Finding the thickness of a film with (11-20) faces at which ZnAlPS (R3m) has the desired minimum direct gap

At what thickness of a film with (11-20) faces does the minimum direct gap of ZnAlPS (R3m) reach 1.15 eV, within 0.05 eV? This is determined by calculations with PBEsol in VASP. Runs can be carried out at the following settings only: 5.7, 9.6, 13.4 and 17.2 Å.

The first run, at 17.2 Å, gives 2.12 eV. The first value, obtained at the extreme setting, exceeds the target. Only one side is left open, and the next run, with 9.6 Å, gives 1.97 eV. Moving in the same direction, the next run is made at 5.7 Å, since the last step fell short. The result is 1.15 eV. The result lies within the tolerance of the target value, so the search is complete after three runs.